## Biaxial strain in the (001) plane and the density of CoRh2O4 (spinel)

For CoRh2O4 (spinel), the biaxial strain in the (001) plane is sought that gives a density of 6.92 g/cm³ to within 0.01 g/cm³. Each setting is evaluated with PET-OMat-S in UPET 0.3.1. Because the runs were restricted to -2.25, -1.5, -0.75 and 0 %, intermediate settings are not considered here.

At 0 %, the initial calculation yields 6.89 g/cm³.

Given that stretching a crystal usually lowers its density, and that the present value is too low, the setting −0.75 % follows. Its result is 6.92 g/cm³.

In total two runs were needed, as this result falls within the tolerance.